## Targeting a specified effective electron mass in ScAl3N4 (P3m1) through control of pressure

Calculations with TPSS, performed in Quantum ESPRESSO 7.5, are used to determine the pressure at which the effective electron mass of ScAl3N4 (P3m1) equals 0.87 mₑ to within 0.01 mₑ. All structures were first relaxed using PBEsol, and the present calculations were performed on these relaxed structures. Within this study, a crystal can be evaluated at 0, 4, 8 and 16 GPa only.

The first run, at 0 GPa, gives 0.97 mₑ. The first run lay at the limit of the available settings, and its value is too high. Of the settings left, 4 GPa is taken next. The result is 0.94 mₑ. A linear estimate from the last two runs places the target near 13.3 GPa. The closest setting available is 16 GPa, which yields 0.87 mₑ. This agrees with the target of 0.87 mₑ within the tolerance, and the search ends after three runs.

The table that follows lists each of the runs described above, ordered as they were performed.

| pressure (GPa) | electron mass (mₑ) |
|---|---|
| 0 | 0.97 |
| 4 | 0.94 |
| 16 | 0.87 |